# Searching among crystals that contain aluminium for a crystal with a prescribed effective electron mass

The aim of this numerical experiment is to find, among 10 crystals that contain aluminium, one whose effective electron mass is 0.189 mₑ within 0.030 mₑ. The effective electron mass is calculated with PBE in VASP, one candidate at a time.

Values of the band gap from earlier calculations are available for all candidates and are listed below.

```
candidate,structure,band gap (eV)
Al2Ga3SbAs3P,Cm,0.5
Al3InSb2P2,Cm,0.8
AlGaCdS4,P2,2.4
NbAlO4,Pmma,3.3
Al2Ag2TeSe3,C2,1.0
Al6SbAs2P3,Pm,0.7
Al2SbAs,Pmc2_1,0.8
LaAlBi2O6,R3,2.8
AlGa4In3O12,R3,1.8
Al3Ga2As5,I-4m2,1.0
```

Among crystals that contain aluminium, a larger band gap has in earlier results mostly gone together with a larger effective electron mass. The search uses this to decide which candidate to try. As the first candidate we take LaAlBi2O6. Its effective electron mass comes out at 0.834 mₑ. To bring the value down toward the target, a crystal with a smaller band gap is chosen next: AlGaCdS4, at 2.4 eV, which gives 0.241 mₑ. The result is above the target, so we continue with AlGa4In3O12, a candidate with a smaller band gap (1.8 eV), and obtain 0.198 mₑ. This lies within the tolerance around the target of 0.189 mₑ, so this crystal is the one sought, found after three runs.